Which thickness of a film with (110) faces gives InN (zinc blende) a mean nearest-neighbour distance of 2.085 Å within 0.002 Å? Calculations with PET-MAD-S 1.6 in UPET 0.3.1 answer this. Runs are restricted to 5.3, 7.1, 8.8 and 10.6 Å, with no intermediate settings possible.

The search begins at 10.6 Å, with a result of 2.118 Å. Since the first run, at the extreme setting, came out too high, the search can only move in one direction. 8.8 Å comes next and gives 2.115 Å. The change was in the right direction but too small, so the next run is at 7.1 Å. It gives 2.100 Å. The direction is right, so the search continues further, to 5.3 Å, and obtains 2.084 Å. With 2.084 Å at 5.3 Å, the target of 2.085 Å is reached in four runs.

The table gives every run in the order of execution.

```
thickness (Å)	mean nearest-neighbour distance (Å)
10.6	2.118
8.8	2.115
7.1	2.100
5.3	2.084
```